Band gap as the selection criterion among crystals of space group R3

The aim was to find which of 11 crystals of space group R3 had a band gap of 1.40 eV, within 0.10 eV. The band gap was calculated for one candidate at a time with r2SCAN in VASP. All structures were taken from prior relaxations with PBEsol.

For all candidates, the mean atomic mass was known beforehand:

| candidate | mean atomic mass (u) |
|---|---|
| LiAlSn2O6 | 36.7 |
| Cd2GeSnO6 | 51.2 |
| MgZnGe2O6 | 33.1 |
| NaLiBi2O6 | 54.4 |
| Mg2TiSnO6 | 31.1 |
| FeCo2NiS6 | 42.5 |
| Ta3MoSe6 | 111.3 |
| InNi2BiO6 | 53.7 |
| TiFe2PbO6 | 46.3 |
| Mn3MoGe4 | 68.9 |
| Al3Pt4Ge | 116.7 |

For crystals of space group R3, earlier results indicated that the band gap was mostly smaller when the mean atomic mass was higher. Candidates were picked on that basis.

Candidate 1, InNi2BiO6, gave a band gap of 0.00 eV.

Too low. A lower mean atomic mass was sought, and Mg2TiSnO6, at 31.1 u, gave 3.70 eV.

A straight line through the two latest results set the target near a mean atomic mass of 45.1 u, so TiFe2PbO6, at 46.3 u, was calculated next. It gave 1.38 eV.

With this result inside the tolerance, the crystal was identified and no further candidates were examined. The search used three runs.